One candidate at a time, PBEsol calculations in Quantum ESPRESSO 7.5 are used to find which of 12 point defects in crystals that contain silicon reaches a substitution energy of 3.58 eV, to within 0.20 eV. For reference, the change in volume per atom of each candidate, known from previous calculations, is tabulated here.

| candidate | crystal structure | defect | change in volume (%) |
|---|---|---|---|
| Si3N4 | I-43d | C-doped, cell of 28 atoms | 1.185 |
| Zr3HfSi4S4 | I4mm | Se-doped, cell of 24 atoms | 1.065 |
| ZrSi2Ge3N8 | R-3m | Se-doped, cell of 28 atoms | 6.402 |
| Si3GeO8 | Cmmm | P-doped, cell of 24 atoms | 8.904 |
| WSiGe | I4mm | Ga-doped, cell of 27 atoms | 0.001 |
| TaNbSi2C4 | P3m1 | In-doped, cell of 32 atoms | 2.673 |
| Ti3Co3Si2Ge | P-6 | Sb-doped, cell of 27 atoms | 2.675 |
| TiSi2 | Fddd | Hf-doped, cell of 36 atoms | 1.284 |
| HfCoSi | half-Heusler | Zr-doped, cell of 24 atoms | 0.169 |
| SiGe | C2/m | Co-doped, cell of 32 atoms | -1.339 |
| HfTiSi2C4 | P3m1 | In-doped, cell of 32 atoms | 2.850 |
| SrAlSi | P-6m2 | Ga-doped, cell of 24 atoms | -0.449 |

Among point defects in crystals that contain silicon, earlier results indicate that a larger change in volume per atom mostly goes with a higher substitution energy. The choice of candidates was guided by this.

1. Ga-doped SrAlSi is calculated first: -0.23 eV.
2. This is too low, so a crystal with a larger change in volume per atom is taken next: In-doped HfTiSi2C4, with 2.850 %. It gives 2.80 eV.
3. Below target, hence a candidate with a larger change in volume per atom: Se-doped ZrSi2Ge3N8 (change in volume per atom 6.402 %) gives 3.65 eV.

This matches the target within the tolerance, and the search ends with this crystal.